The goal is a volume per atom of 10.203 Å³ for SiC (zinc blende), within 0.020 Å³. We look for the strain along [110] under uniaxial stress that gives it. The runs use MS2 in VASP 6.6.1. The catch is that runs exist for -2.4, -1.2, 0, +1.2 and +2.4 % and for nothing in between.

The search begins at 0 %, which gives 10.303 Å³. Right now we are too high. From physics, stretching a crystal usually gives it more volume. So the next run should use -2.4 %. That run gives 10.125 Å³. The last two runs define a straight line. That line reaches the target around -1.3 %. So we go to -1.2 %, which gives 10.214 Å³. That result falls inside the tolerance. The search ends here, with three runs in total.